Tuning the band gap of MnSbS2Br (C2/m) through the biaxial strain in the (001) plane

Calculations with r2SCAN in VASP locate the biaxial strain in the (001) plane at which the band gap of MnSbS2Br (C2/m) comes to 1.28 eV, accepting a deviation of 0.01 eV. We compute this quantity only at -3, -2, -1 and 0 %.

Starting at 0 %, we obtain a value of 1.21 eV.

The search starts at one end of the range, where the value turns out too low. The remaining settings all lie on one side, and the run with −1 % returns 1.28 eV. This result lies within the tolerance, and the search ends.